**Finding a target minimum direct gap among crystals that contain caesium**

Among 8 crystals that contain caesium, one with a minimum direct gap of 1.345 eV (tolerance 0.100 eV) is wanted. Candidates are calculated singly with PBE in GPAW. All calculations start from structures relaxed with PBEsol. The table below lists the known mean atomic mass for every candidate.

| candidate | structure | mean atomic mass (u) |
|---|---|---|
| CsNaPb2I6 | P4/mmm | 133 |
| Cs2ScAgCl6 | P4/mmm | 63 |
| CsLiTaNbO6 | R3m | 51 |
| Cs5Br2Cl3 | Immm | 93 |
| Cs2Sn2Br3Cl3 | P4mm | 85 |
| CsLuC2O6 | C2/c | 43 |
| Cs2TiCl6 | Fm-3m | 58 |
| CsInTe3 | P2_1/c | 126 |

Earlier results for crystals that contain caesium show that those with a higher mean atomic mass mostly have a smaller minimum direct gap. This guides the choice of the next candidate.

For CsLuC2O6, the first candidate, the calculated minimum direct gap is 4.688 eV. That is too high, so a crystal with a higher mean atomic mass comes next: CsInTe3, with a mean atomic mass of 126 u. It gives 1.121 eV. The result is below the target. We move to a lower mean atomic mass and try Cs5Br2Cl3 (93 u), which gives 4.561 eV. The search ends here without a match. The results so far and the search rule put the wanted crystal at a mean atomic mass between 93 u and 126 u, but none of the untried candidates falls in that range. The closest result was that of CsInTe3, at 1.121 eV.